# Finding the biaxial strain in the (0001) plane at which AlBN2 (P3m1) reaches a given mean nearest-neighbour distance

At what biaxial strain in the (0001) plane does the mean nearest-neighbour distance of AlBN2 (P3m1) reach 1.620 Å, within 0.001 Å? To be settled by PBEsol calculations in VASP. The available settings are -3.6, -2.4, -1.2 and 0 %. No runs are possible between or beyond them.

Run 1, at 0 %, gives 1.641 Å. The result is too high, and stretching a crystal usually moves its atoms apart. Moved to -2.4 % accordingly, which gives 1.627 Å. A straight line through the last two runs reaches the target at about -3.6 %. Nearest available setting is -3.6 %, which gives 1.620 Å. That meets the target of 1.620 Å within tolerance. No further runs needed.